**Tuning the density of WO3 (P6/mmm) through the strain along [11-20] under uniaxial stress**

We want to know the strain along [11-20] under uniaxial stress for which the density of WO3 (P6/mmm) comes to 6.274 g/cm³ within 0.005 g/cm³. Calculations with PBE, carried out in VASP, will tell us. The calculations in this exercise can only be run at the following settings: -1, -0.5, 0, +0.5 and +1 %.

We begin with a run at 0 %, which gives 6.251 g/cm³.
Since the value is too low and stretching a crystal usually lowers its density, there is no need to test settings on the other side. The next run, at -0.5 %, produces 6.274 g/cm³.
This result is within the tolerance, which completes the search.